**On the pressure required for a chosen lattice parameter c in Y2InN3 (P-3m1)**

For Y2InN3 (P-3m1), the lattice parameter c is to be brought to 8.06 Å, within 0.01 Å, by varying the pressure. Calculations with PBEsol in SIESTA supply the values. Only the settings 0, 5, 10 and 15 GPa can be computed.

The first run, at 0 GPa, gives 8.14 Å. The current result is too high, and pressure usually shortens the lattice parameters. This points to 5 GPa as the next setting. The run there gives 8.06 Å. The target was 8.06 Å. This result is within the tolerance, so no further run is needed.